Goal: find the pressure at which MoP (WC type) has a lattice parameter a of 3.188 Å (±0.002 Å). All runs used vdW-DF-C09 in SIESTA 5.4.2. Runs are only available at 0, 2, 4 and 6 GPa.

Starting at 0 GPa: 3.220 Å. So far the result is too high. Because pressure usually shortens the lattice parameters, the setting moves to 4 GPa, which gives 3.199 Å. A linear estimate from the last two runs points to about 6.1 GPa, so I ran the nearest setting, 6 GPa: 3.188 Å. Close enough to 3.188 Å, so that ends the search after three runs.